Finding a wanted band gap among crystals that contain aluminium

The task is to find, among 9 crystals that contain aluminium, a crystal whose band gap is 2.4 eV to within 0.1 eV. I run PBE0 calculations in VASP 6.6.1 for one candidate after another.

I start from the volume per atom of each candidate, known from earlier calculations:

| candidate | structure | volume per atom (Å³) |
|---|---|---|
| AlCuTe2 | I-42d | 27.7 |
| AlCd2AuTe4 | I-42m | 32.5 |
| AlAuTe2 | I-42d | 29.9 |
| Al2InSi3C3N3 | P31m | 11.0 |
| AlAgTe2 | I-42d | 30.7 |
| Al2CuAgTe4 | I-4 | 29.1 |
| AlSiCN | P3m1 | 10.3 |
| NaMg2AlSe4 | I-42m | 26.4 |
| Al4GeSb2Se | I-42m | 26.5 |

Earlier results for crystals that contain aluminium show that those with a larger volume per atom mostly have a smaller band gap. I use this to guide my choice. My first calculation is for AlAuTe2, and it gives 1.8 eV. To bring the value up, I go to a crystal with a smaller volume per atom: NaMg2AlSe4 (26.4 Å³). It gives 4.2 eV. A linear estimate based on the last two results points to a volume per atom of about 29.0 Å³. With 29.1 Å³, Al2CuAgTe4 is the closest candidate left. It gives 2.7 eV. My three runs did not turn up the crystal I was after. Judging by the results and by the rule that steered the search, its volume per atom ought to lie between 29.1 Å³ and 29.9 Å³. I have no untried candidate there, so I stop. The best I found was Al2CuAgTe4, at 2.7 eV.